Finding a match for a given volume per atom in crystals of space group P6/mmm that contain fluorine

Task: find which of 13 crystals of space group P6/mmm that contain fluorine has a volume per atom of 14.6 Å³, within 0.6 Å³. The volume per atom is calculated for one candidate at a time, with PBE in VASP 6.6.1. Candidates and their known mean atomic mass:

| candidate | mean atomic mass (u) |
|---|---|
| MnF2 | 31 |
| HfNbF3 | 66 |
| NiF | 39 |
| Co4F | 51 |
| AlCl2F | 29 |
| YPt3F2 | 119 |
| Zr3SiF2 | 57 |
| Sr3CdF2 | 69 |
| Lu3Hf2F | 150 |
| AgPbF4 | 65 |
| TaF | 100 |
| SiF5 | 21 |
| Sr2HfF3 | 68 |

In earlier results for crystals of space group P6/mmm that contain fluorine, mean atomic mass and volume per atom mostly rise together. A higher mean atomic mass points to a larger volume per atom. The next candidate is picked on that basis.

Zr3SiF2 is calculated first and gives 19.7 Å³.

The result is above target. We move to a lower mean atomic mass and pick SiF5 (21 u). Result: 9.6 Å³.

By a straight line through the last two results, the target lies near 39 u in mean atomic mass. NiF is closest at 39 u. It gives 11.2 Å³.

The value falls short. A crystal with a higher mean atomic mass should help. Co4F, at 51 u, gives 14.7 Å³.

This is the crystal in question, and the search is done.